I want to find the pressure at which Si2N2O (Cmc2_1) has a lattice parameter c of 4.867 Å, within 0.010 Å. For this, I run PBEsol calculations in VASP. I can run the calculations only at the following settings: 0, 4, 8 and 16 GPa.

Run 1 is at 16 GPa. It gives 4.673 Å.
So far the value is too low. It is known that pressure usually shortens the lattice parameters. I therefore choose 4 GPa as the next setting and obtain 4.817 Å.
A straight line through the last two runs reaches the target at about -0.2 GPa. The nearest available setting is 0 GPa, which gives 4.868 Å.
The result lies within the tolerance. I end the search after three runs.